## Which strain along [0001] under uniaxial stress sets the density of states near the Fermi level of Sc (hcp) to a given value

The aim is the strain along [0001] under uniaxial stress at which Sc (hcp) has a density of states near the Fermi level of 1.763 states/eV per atom (tolerance 0.008 states/eV per atom). Runs were done with r2SCAN in the unnamed plane-wave code. Only -4.5, -3, -1.5 and 0 % can be run, and nothing in between.

First run, at 0 %: 1.923 states/eV per atom. Result of the first run is too high, and it was taken at the outermost setting. The search therefore continues on the only side left, with −3 %, giving 1.811 states/eV per atom. Fitting a line through the last two results puts the target near −4.3 %. I ran the nearest setting, −4.5 %: 1.765 states/eV per atom. That is close enough to 1.763 states/eV per atom to be within the tolerance, so no further runs are needed.